The band gap of HfSiO4 (P2) should come to 6.688 eV, within 0.010 eV. The question is which share of Hf replaced by Zr achieves this, and HSE06@PBE calculations in GPAW settle it. Before these calculations, the structures had already been relaxed with PBEsol. The calculations could be run only at 0, 33.3, 66.7 and 100 %.

A first run at 0 % returns 6.422 eV. The first run sat at one end of the range of settings, and its result came out too low. That leaves settings on one side only. The next run, at 33.3 %, gives 6.484 eV. The last step went the right way, but not far enough. The next run goes further, to 66.7 %, and gives 6.550 eV. Right direction, not far enough. The search continues at 100 %, which yields 6.693 eV. It lies within the tolerance of the target. No further run is needed. Interpolation between the runs suggests that 98.8 % would give exactly 6.688 eV.